Exercise: choosing from films that contain indium by work function

Out of 10 films that contain indium, the aim was to find one with a work function of 4.07 eV, allowing 0.03 eV. Candidates were calculated one after another with PBEsol in GPAW 26.7.0.

The mean nearest-neighbour distance of each candidate was already known from earlier calculations and is listed below.

```
candidate	crystal structure	film	mean nearest-neighbour distance (Å)
InAg3(10-10)	P-3m1	7.8 Å	2.83
InTe(110)	rock salt	17.4 Å	3.01
K5In2Hg8(110)	–	11 Å, In at the surface	3.10
InBi(11-20)	–	9 Å, In at the surface	3.07
ScIn3(111)	Cu3Au type	7.7 Å	3.08
GaInTe2(11-20)	R-3m	6.4 Å	2.81
Al3GaIn(001)	–	12 Å, In at the surface	2.82
Mn2AlInGe2(001)	–	12 Å, In at the surface	2.56
InMo3Te3(0001)	P6_3/m	6.8 Å	2.75
In5As3N2(110)	–	11 Å, N at the surface	2.37
```

Earlier data on films that contain indium showed a larger mean nearest-neighbour distance mostly paired with a smaller work function. The next candidate was chosen with this in mind.

For the first candidate, K5In2Hg8(110), the calculation gave 3.15 eV. The value lay below the target, so the search moved to a smaller mean nearest-neighbour distance. For InMo3Te3(0001), with 2.75 Å, the calculation gave 4.34 eV. From the last two results, a linear estimate gave a mean nearest-neighbour distance of about 2.83 Å. Of those not yet calculated, InAg3(10-10) was nearest at 2.83 Å. It gave 4.33 eV. The last value exceeded the target, so InBi(11-20), with its larger mean nearest-neighbour distance of 3.07 Å, was calculated next, giving 4.06 eV. With the value inside the tolerance around the target of 4.07 eV, this crystal was the answer, found after four runs.